# Status of the search among point defects in crystals that contain oxygen for a wanted defect formation energy

The task is to find, among 16 point defects in crystals that contain oxygen, a crystal whose defect formation energy is 5.418 eV to within 0.500 eV. Each candidate is calculated separately using VASP with PBEsol.

Earlier calculations already provide the outward shift of the neighbours of each candidate. I list these values here.

```
candidate     crystal structure                                                                            defect  mean outward shift of neighbours (Å)
TeSO6                       R-3                                                       S vacancy, cell of 31 atoms                                  0.03
IrRu2WO8                   Cmmm                               O vacancy (next to 1 Ir and 2 Ru), cell of 23 atoms                                 -0.31
Sc2GaInO6                    R3                                               Ga-on-In antisite, cell of 40 atoms                                 -0.12
MgTiO3                      R-3                                               Ti-on-Mg antisite, cell of 40 atoms                                 -0.07
SiGe2SnO8                  Cmmm                                               Sn-on-Ge antisite, cell of 24 atoms                                  0.10
YScTa2O8                     P2                                O vacancy (next to 2 Ta and 1 Y), cell of 23 atoms                                 -0.04
MgZn2O3                    Imm2  O vacancy (site 1 of 3), +1% biaxial strain in the (100) plane, cell of 29 atoms                                 -0.21
LiNbO3                      R3c                                                      Nb vacancy, cell of 39 atoms                                  0.31
AlInCdO4                     Cm           Cd vacancy, −1.6% biaxial strain in the (11-20) plane, cell of 27 atoms                                 -0.01
Cd2SnO4                    Imma                                        Cd vacancy (6-fold site), cell of 27 atoms                                  0.10
MgZn2CdO4                  P3m1                                               Zn-on-Cd antisite, cell of 32 atoms                                 -0.17
NbAlO4                 P2_12_12                               O vacancy (next to 1 Al and 2 Nb), cell of 23 atoms                                  0.06
CsAlMo2O8                 P-3m1                                               Al-on-Mo antisite, cell of 36 atoms                                 -0.03
MgZnAl2Ga2O8               Imm2                                               Mg-on-Ga antisite, cell of 28 atoms                                  0.06
SrAu2O4                  I4_1/a                                                      Sr vacancy, cell of 27 atoms                                  0.10
K3TaNb2O9                  P4mm                                         K vacancy (site 1 of 3), cell of 29 atoms                                  0.02
```

I used a trend from earlier results for point defects in crystals that contain oxygen. Those with a larger outward shift of the neighbours mostly also have a higher defect formation energy.

The first calculation, for the Zn-on-Cd antisite in MgZn2CdO4, gives -1.140 eV.

The value is too low. So the next pick is the S vacancy in TeSO6, whose outward shift of the neighbours is larger, at 0.03 Å. It gives 10.655 eV.

A straight line through the last two results puts the target at an outward shift of the neighbours of about -0.06 Å. Of the remaining candidates, the Ti-on-Mg antisite in MgTiO3 comes nearest (-0.07 Å), and it gives 0.733 eV.

From a linear estimate over the last two runs, the outward shift of the neighbours should be about -0.02 Å. The closest remaining candidate is the Al-on-Mo antisite in CsAlMo2O8 at -0.03 Å, which gives 5.155 eV.

This crystal is the one that matches the target of 5.418 eV, so the search is complete.